Target: an effective hole mass of 1.57 mₑ, within 0.05 mₑ. Candidates: 11 crystals that contain hafnium. I calculate them one by one with revTPSS, in VASP.

I start from the band gaps calculated earlier for each candidate.

| candidate | structure | band gap (eV) |
|---|---|---|
| HfGeO4 | I4_1/amd | 4.3 |
| HfGeO4 | R-3m | 1.5 |
| BaHfAl2O6 | I-42m | 3.4 |
| HfSi2GeO8 | Pmmm | 1.8 |
| ZrHf2TiO8 | I-42m | 3.4 |
| KScHf2O6 | Amm2 | 3.5 |
| Hf2SiGeO8 | I-4m2 | 4.9 |
| HfSnPb2O6 | P4/mmm | 2.4 |
| Hf2SiGeO8 | Imm2 | 2.4 |
| HfGeO4 | P-42_1m | 2.5 |
| HfSiO4 | I4_1/amd | 5.5 |

Among crystals that contain hafnium, a larger band gap has mostly gone with a larger effective hole mass in earlier results. This guides my choice.

Starting with HfGeO4 (R-3m): 0.95 mₑ. That is below the target. Next is ZrHf2TiO8, with a larger band gap of 3.4 eV. Result: 1.54 mₑ. This crystal meets the target. Done after two runs.